At what strain along [0001] under uniaxial stress does the volume per atom of Ga3Cu2 (P-3m1) reach 14.94 Å³, within 0.01 Å³? We answer this with PET-OMAD-S calculations in UPET 0.3.1. Runs are limited to 0, +0.75, +1.5 and +2.25 %, and no intermediate settings are available.

The initial calculation at 0 % yields 14.91 Å³. So far the value is too low. It is known that stretching a crystal usually gives it more volume. The search therefore moves to +1.5 %, which gives 14.98 Å³. Drawing a straight line through the two most recent points gives about +0.64 % for the target. The closest setting we can use is +0.75 %, and it yields 14.94 Å³. This agrees with the target of 14.94 Å³ within the tolerance, and the search ends after three runs.

The table below gives the complete set of runs described here, in chronological order.

```
strain (%)  volume per atom (Å³)
0                          14.91
1.5                        14.98
0.75                       14.94
```